Which of 10 crystals that contain phosphorus has a band gap of 1.65 eV, within 0.06 eV? We calculate the band gap one candidate at a time with LDA in GPAW 26.7.0. All structures had previously been relaxed with r2SCAN, a different method from the one used for the properties.

The following table collects the mean atomic mass, which is known in advance for all candidates.

| candidate | mean atomic mass (u) |
|---|---|
| AlGa3SbP3 (Pmm2) | 56.4 |
| AlP (P4_2/mnm) | 29.0 |
| AlGaInP3 (P3m1) | 50.7 |
| Ta3Nb2VAs3P3 (C2) | 91.4 |
| B2PN (Pmc2_1) | 16.7 |
| Al4B4SbAsP6 (Imm2) | 33.4 |
| MoP (WC type) | 63.5 |
| Ga2InP3 (Cm) | 57.9 |
| GaPO4 (Pnma) | 27.4 |
| GaBP2 (R3m) | 35.6 |

Earlier results for crystals that contain phosphorus show that those with a higher mean atomic mass mostly have a smaller band gap, and this guided the choice of candidates.

The first candidate is GaPO4, whose band gap comes out as 3.74 eV. With the result too high, the search moves to MoP, whose mean atomic mass of 63.5 u is higher, and obtains 0.00 eV. Following a linear estimate of about 47.6 u for the mean atomic mass, we choose AlGaInP3, the closest remaining candidate at 50.7 u, and obtain 0.98 eV. From the last two results, a linear estimate suggests a mean atomic mass of about 41.9 u. Among the remaining crystals, GaBP2 (35.6 u) lies nearest and gives 0.40 eV. Against the rule of thumb, the step to GaBP2 moved the result away from the target. The mean atomic mass is therefore not all that matters, and we carry on. With the result too low, the search moves to AlP, whose mean atomic mass of 29.0 u is lower, and obtains 1.62 eV. This is the crystal that was sought, and the search ends here.